We look for the biaxial strain in its plane at which MgPbO2 (single layer) has a minimum direct gap of 2.09 eV, within 0.02 eV. All runs use PBEsol in GPAW. Only the settings 0, +1, +2 and +4 % are available for runs.

We start at +4 % and obtain 1.63 eV. Since the first run, at an extreme setting, came out too low, settings on only one side are left. Next: +1 %, giving 1.96 eV. The last two runs, joined by a straight line, point to about −0.2 %. The nearest setting available is 0 %, which gives 2.09 eV. The target, 2.09 eV, is met within tolerance. Search complete.